For CuIr (WC type), the biaxial strain in the (0001) plane giving a density of 15.314 g/cm³, within 0.020 g/cm³, is located through PET-OMat-S calculations in UPET 0.3.1. The answer must come from runs at 0, +0.75, +1.5 and +2.25 %, since these are the only settings that can be computed.

Starting at 0 % gives 15.735 g/cm³. The value is too high. Since stretching a crystal usually lowers its density, the next run uses +0.75 %, which gives 15.587 g/cm³. A straight-line estimate gives about +2.13 %. The nearest setting, +2.25 %, yields 15.302 g/cm³. The result lies within the tolerance, and no further runs are needed.